The question here is at which share of Ga replaced by In the estimated Vickers hardness of Ga5As3P2 (Imm2) reaches 4.8 GPa, to within 0.1 GPa. We answer it with PET-OMat-S calculations in UPET. The available settings are 40, 60, 80 and 100 %. Any answer therefore has to be one of these values.

A first run at 40 % returns 5.3 GPa. We started at the edge of the range of settings. That result was too high, which left only the settings on one side as candidates. Of these, 80 % came next, with a result of 4.5 GPa. From a linear estimate based on the last two runs, about 65 % should reach the target. The closest setting available is 60 %, giving 4.8 GPa. This meets the target within the tolerance, and the search stops here. All together, three runs were made.